This search uses HSE06 in VASP to find out at which shear strain between [001] and [110] the band gap of CdTe (zinc blende) comes to 1.505 eV, within 0.006 eV. The available settings are limited to 0, +1.5, +3 and +4.5 %.

The search opens with a run at +4.5 %. The result is 1.380 eV. Run one used an extreme setting, and its value was too low. That leaves settings on one side only, and +3 % comes next, giving 1.424 eV. By a linear estimate from the last two points, the target sits at about +0.2 %. The run at 0 %, the closest available, gives 1.505 eV. This result is within tolerance, and the search is done.